### Identifying a crystal with a target minimum direct gap among crystals that contain selenium

Which of 11 crystals that contain selenium has a minimum direct gap of 0.4 eV, within 0.1 eV? We calculated the minimum direct gap with r2SCAN in the unnamed plane-wave code, one candidate at a time. Below, each candidate is listed together with its known mean atomic mass.

| candidate | structure | mean atomic mass (u) |
|---|---|---|
| Na3PSe4 | I-43m | 52 |
| MgSeO4 | Cmcm | 28 |
| Cd6SeS5 | P-62m | 76 |
| Ga3CuP2Se2 | P-4m2 | 62 |
| K3NaSe2O8 | P-3m1 | 30 |
| Pb6TeSe3S2 | P2 | 139 |
| MgZn2Se3 | P3m1 | 65 |
| RbLaSeO | Pmm2 | 80 |
| Cd4HgTe4Se | R3m | 124 |
| Be2Cd2Te3Se | C2 | 88 |
| CaMg2ZnCd2Se6 | Cm | 71 |

Earlier results for crystals that contain selenium show that those with a higher mean atomic mass mostly have a smaller minimum direct gap. This trend was used to guide the choice among the candidates.

1. The first candidate, Cd6SeS5, gives a minimum direct gap of 1.1 eV.
2. Since the result is too high, Be2Cd2Te3Se, whose mean atomic mass is higher at 88 u, was calculated next, giving 2.0 eV.
3. The result for Be2Cd2Te3Se runs counter to the rule of thumb, and the mean atomic mass therefore cannot be the only consideration. As the result exceeds the target, we turned to a crystal with a higher mean atomic mass, namely Cd4HgTe4Se (124 u), which yields 0.4 eV.

This agrees with the target of 0.4 eV within the tolerance, so this crystal is the one sought, identified after three runs.